At what biaxial strain in the (0001) plane does the density of ZnGeN2 (R3m) come to 6.128 g/cm³, within 0.010 g/cm³? To answer this, we ran calculations with PET-MAD-S 1.6 in UPET 0.3.1 at a sequence of settings. Our runs are restricted to -1.6, -0.8, 0, +0.8 and +1.6 %, which means any answer must come from among these points.

The search opened with a run at 0 %, which gave 5.981 g/cm³. Since stretching a crystal usually lowers its density, and the value found so far was too low, the search shifted to -1.6 %, where the result was 6.132 g/cm³. The result matches the target of 6.128 g/cm³ within the tolerance, and with two runs made the search was finished.